# Finding the biaxial strain in the (0001) plane that gives GaP (R-3m) its target density

We want the biaxial strain in the (0001) plane at which the density of GaP (R-3m) comes to 4.027 g/cm³, give or take 0.010 g/cm³. Calculations with r2SCAN in VASP 6.6.1 should tell us. We can run the calculations at 0, +1.2, +2.4 and +3.6 % and at no other settings.

The first run, at 0 %, gives 4.114 g/cm³. So far the result is too high. We know that stretching a crystal usually lowers its density, so that points to +2.4 % as the next setting. It gives 3.951 g/cm³. From the last two runs, a linear estimate lands at about +1.3 %. The closest setting we can use is +1.2 %. Result: 4.032 g/cm³. That result is within the tolerance, which wraps up the search after three runs.